Search over pressure for a target mean nearest-neighbour distance of Ba2ZrTaO6 (P4/mmm)

Task: find the pressure at which Ba2ZrTaO6 (P4/mmm) has a mean nearest-neighbour distance of 2.2110 Å (tolerance 0.0010 Å). Calculations are run with r2SCAN in VASP. No settings other than 0, 2.5, 5 and 7.5 GPa can be run.

A first run at 0 GPa gives 2.2286 Å. Because pressure usually brings the atoms closer together, and the value obtained so far is too high, the search was moved to 5 GPa. This run gave 2.2103 Å. The result lies within the tolerance of the target, so the search was ended after two runs.